Using LAK in VASP, we vary the pressure for SiGe (P3m1) until its volume per atom comes to 21.42 Å³, within 0.04 Å³. The set of possible settings is limited to 0, 1, 2 and 3 GPa.

The first run, at 0 GPa, gives 22.16 Å³. Because pressure lowers the volume per atom, a value that is too high calls for 2 GPa next. This run gives 21.65 Å³. A straight line through the two latest results hits the target at about 2.9 GPa. The closest setting is 3 GPa, with a result of 21.41 Å³. This result is close enough to 21.42 Å³, so we stop here.

The table below lists every run described above, in the order in which it was made.

| pressure (GPa) | volume per atom (Å³) |
|---|---|
| 0 | 22.16 |
| 2 | 21.65 |
| 3 | 21.41 |